The question is at which strain along [010] under uniaxial stress the mean nearest-neighbour distance of BaSrZrTiO6 (Pmmm) reaches 2.188 Å, within 0.001 Å. It is answered by CHGNet 0.3.0 calculations in the chgnet package. Runs can be performed at the following settings only: -2.4, -1.6, -0.8 and 0 %.

First, -2.4 % is tried. This gives 2.169 Å. It is known that stretching a crystal usually moves its atoms apart. With the current value too low, the search was therefore moved to -1.6 %, which gave 2.175 Å. About +0.13 % is obtained as a linear estimate from the last two runs. 0 % is the nearest setting available, and 2.188 Å is found there. The result lies close enough to the target, and no further runs are needed. In total, three runs were made.